For GaAlN2 (P-4m2), the biaxial strain in the (001) plane is sought at which the band gap comes to 3.272 eV, within 0.009 eV. Each run is a calculation with SCAN in GPAW 26.7.0. The set of settings at which calculations were possible is limited to -2, -1, 0, +1 and +2 %.

The first calculation, at +2 %, gives 3.227 eV. A value that is too low at an extreme setting leaves only one direction open. Accordingly, 0 % was examined next, and it gave 3.314 eV.

A linear estimate from the last two runs places the target near +1.0 %. The closest setting that can be used is +1 %, and there the value is 3.271 eV. This value meets the target of 3.272 eV within the tolerance, so no further runs are required.